## Mean nearest-neighbour distance of GeSiC2 (P-6m2) as a function of biaxial strain in the (0001) plane

We determine, with r2SCAN+rVV10 in VASP 6.6.1, the biaxial strain in the (0001) plane at which GeSiC2 (P-6m2) attains a mean nearest-neighbour distance of 1.8542 Å to within 0.0020 Å. The accessible settings are restricted to -0.75, 0, +0.75 and +1.5 %.

Starting at +0.75 % gives 1.8392 Å. With the value too low, the next step follows from physics: stretching a crystal usually moves its atoms apart. Hence +1.5 %, giving 1.8529 Å. This is within tolerance, and the search ends.